**Which biaxial strain in the (0001) plane brings the strain normal to the plane of Zn3CdTe4 (P3m1) to its target value**

At what biaxial strain in the (0001) plane does the strain normal to the plane of Zn3CdTe4 (P3m1) come to 2.1 %, within 0.2 %? To answer this, we ran calculations with bond-order in LAMMPS at a sequence of settings. Our runs are restricted to -2.4, -1.2, +1.2 and +2.4 %, which means any answer must come from among these points.

Our starting point was +1.2 %, where the calculation gave -0.9 %.

The value obtained so far was too low, and since a crystal that is stretched in a plane usually gets thinner across it, the search moved to -2.4 %, which gave 2.0 %.

Since this is within the tolerance, the search was complete.